**Finding the biaxial strain in the (001) plane that gives Ga2O3 (C2/m) the volume per atom we want**

At which biaxial strain in the (001) plane does Ga2O3 (C2/m) reach a volume per atom of 11.00 Å³, within 0.03 Å³? I worked this out with GFN1-xTB calculations in tblite 0.8.0. For the setting itself, the options are limited to -1.2, 0, +1.2 and +2.4 %.

I started at 0 %, which gave 11.18 Å³. With the current value too high, and given that stretching a crystal usually gives it more volume, the sensible next step was -1.2 %. It produced 11.00 Å³. This lands close enough to the target of 11.00 Å³, and the search ended after two runs.